At which pressure does the lattice parameter a of MgCdS2 (R-3m) reach 3.7114 Å, within 0.0100 Å? This is answered with PBE calculations in Quantum ESPRESSO. The available settings are limited to 0, 4, 8 and 12 GPa.

Starting at 0 GPa, the calculation gives 3.8006 Å. The last result was too high. Given that pressure usually shortens the lattice parameters, 8 GPa is chosen next. It yields 3.6881 Å. Target between 0 GPa and 8 GPa. Intermediate run at 4 GPa: 3.7386 Å. Settings 4 GPa and 8 GPa are neighbours, and the target 3.7114 Å falls between their results. Both lie outside the tolerance, so no setting is accepted. 8 GPa comes closest, with 3.6881 Å. By linear interpolation the target corresponds to roughly 6.2 GPa.

All runs described above are listed below in the order performed.

```
pressure (GPa)   a (Å)
0               3.8006
8               3.6881
4               3.7386
```